Which strain along [001] under uniaxial stress gives GaInTl2Se4 (I-42m) the minimum direct gap we want?

We want to know at which strain along [001] under uniaxial stress the minimum direct gap of GaInTl2Se4 (I-42m) comes to 0.739 eV, allowing 0.008 eV either way. PBE calculations in VASP 6.6.1 will tell us. In this exercise, calculations are limited to 0, +1.5, +3 and +4.5 %.

We start at 0 % and get 0.688 eV. With +1.5 %, the next run gives 0.739 eV. This is the only direction left, because the first run used the last setting at one end of the range and its value was too low. That is close enough to the target of 0.739 eV, and we stop after two runs.